## A target band gap among crystals of space group P4/mmm

We look among 10 crystals of space group P4/mmm for one whose band gap is 1.97 eV, to within 0.20 eV. Each candidate is calculated separately with r2SCAN in VASP. For every candidate, the formation energy is available from earlier calculations. They are listed below.

| candidate | formation energy (eV/atom) |
|---|---|
| GeSnTe2 | -0.098 |
| NaLaHf2O6 | -3.598 |
| KLaHf2O6 | -3.649 |
| LaTaPb2O6 | -2.170 |
| K3TaNb2O9 | -2.863 |
| InAgPt6 | -0.199 |
| TaNbB2 | -0.698 |
| SrMgSe2 | -1.742 |
| Mn2Pd5Pt | -0.400 |
| Ti4AlRu5 | -0.860 |

The choice is guided by earlier results for crystals of space group P4/mmm, in which a higher formation energy mostly meant a smaller band gap.

First candidate: KLaHf2O6. Its band gap comes out at 4.06 eV. Above target. Next is SrMgSe2, with a higher formation energy of -1.742 eV/atom. Result: 1.54 eV. On a straight line through the last two points, the target needs a formation energy of roughly -2.067 eV/atom. Nearest among those left: LaTaPb2O6, at -2.170 eV/atom. It gives 0.34 eV. LaTaPb2O6 moves us away from the target instead of toward it. The formation energy alone does not settle it. We go on searching. Since that is too low, we pick a crystal with a lower formation energy, namely NaLaHf2O6 at -3.598 eV/atom. It gives 4.17 eV. A straight line through the last two results puts the target at a formation energy of about -2.778 eV/atom. Of the candidates left, K3TaNb2O9 comes nearest, at -2.863 eV/atom, and gives 1.96 eV. So this is the crystal we were looking for.